Determination of the biaxial strain in the (001) plane that yields a target in-plane stress in LiGdSO (P4/nmm)

The target is an in-plane stress of -1.9 GPa for LiGdSO (P4/nmm), within 0.2 GPa. The corresponding biaxial strain in the (001) plane is located by a sequence of PBE calculations in VASP. Within the present scheme, calculations are possible exclusively at -1, -0.5, +0.5 and +1 %.

Starting at -0.5 %, the calculation returns -0.9 GPa.
The current value is too high. It is known that more stretching needs more tensile stress. The search therefore moves to -1 %, which yields -1.8 GPa.
With this result inside the tolerance, the search ends.